A sequence of runs with BLYP+D3 in SIESTA is carried out to identify the strain along [100] under uniaxial stress at which the band gap of Si2N2O (Cmc2_1) equals 5.24 eV within 0.02 eV. The crystal structures had previously been relaxed with PBE. The settings considered here are restricted to -2, -1, 0, +1 and +2 %.

The search is begun at 0 %, where 5.09 eV is found. The result falls short of the target. A second run, at -1 %, is needed to establish the direction, and it gives 5.17 eV. A straight line through the last two runs reaches the target at about -1.9 %. The nearest available setting, -2 %, gives 5.24 eV. This lies within the tolerance, and the search was concluded after three runs.

In the table below, the runs are reproduced in the order in which they were made.

\begin{tabular}{lr}
\hline
strain (\%) & band gap (eV) \\
\hline
0 & 5.09 \\
-1 & 5.17 \\
-2 & 5.24 \\
\hline
\end{tabular}